Searching among crystals that contain molybdenum for a target longitudinal speed of sound

Among 9 crystals that contain molybdenum, a crystal is sought with a longitudinal speed of sound of 5.038 km/s, within a tolerance of 0.070 km/s. The longitudinal speed of sound of each candidate is calculated in turn with PET-OMat-S, using UPET.

For each candidate, the mean atomic mass is already available and is listed below.

<table>
<tr><th>candidate</th><th>structure</th><th>mean atomic mass (u)</th></tr>
<tr><td>Ta2NbWMo2C3N3</td><td>Cm</td><td>75.72</td></tr>
<tr><td>ZrFe3Mo3Sn6</td><td>Cmm2</td><td>96.84</td></tr>
<tr><td>ZrFe3Mo3Ge6</td><td>Cmm2</td><td>75.57</td></tr>
<tr><td>Li2HfMoO6</td><td>R3</td><td>38.43</td></tr>
<tr><td>TiNb2Mo3</td><td>P4/mmm</td><td>86.92</td></tr>
<tr><td>TaNbMo2</td><td>Pmmm</td><td>116.44</td></tr>
<tr><td>TaMoN</td><td>P3m1</td><td>96.97</td></tr>
<tr><td>AlMoN2</td><td>P3m1</td><td>37.74</td></tr>
<tr><td>MoAs</td><td>NiAs type</td><td>85.44</td></tr>
</table>

The choice is guided by a trend in earlier results for crystals that contain molybdenum: those with a higher mean atomic mass mostly show a lower longitudinal speed of sound.

Li2HfMoO6 is calculated first and gives 5.978 km/s.

The result lies above the target. A candidate with a higher mean atomic mass is therefore selected, namely ZrFe3Mo3Ge6, at 75.57 u, and its calculation yields 5.779 km/s.

Since the value exceeds the target, the next candidate should have a higher mean atomic mass. The choice falls on TaMoN (96.97 u), which gives 5.319 km/s.

Drawing a straight line through the two most recent results, the target corresponds to a mean atomic mass of approximately 110.04 u. The closest remaining candidate is TaNbMo2, at 116.44 u, which gives 5.079 km/s.

This crystal is therefore the one sought, and the search ends.